Calculations with PBEsol in the unnamed code are used to find the share of Ge replaced by C at which Si3Ge2Sn (Cm) has a volume per atom of 20.506 Å³. A deviation of up to 0.400 Å³ is accepted. Only 0, 25, 50, 75 and 100 % are possible as settings for the runs.

The first setting is 100 %, and it gives 14.980 Å³. The result of the first run, taken at an end of the available settings, is too low. This leaves the settings on one side only. With 75 %, the calculation gives 17.274 Å³. A linear estimate from the last two runs points to about 40 %. The closest setting on offer is 50 %. It gives 18.621 Å³. A straight line through the last two points crosses the target at about 15 %. Of the available settings, 25 % is nearest. It gives 20.515 Å³. This is within the tolerance, and the search ends after four runs.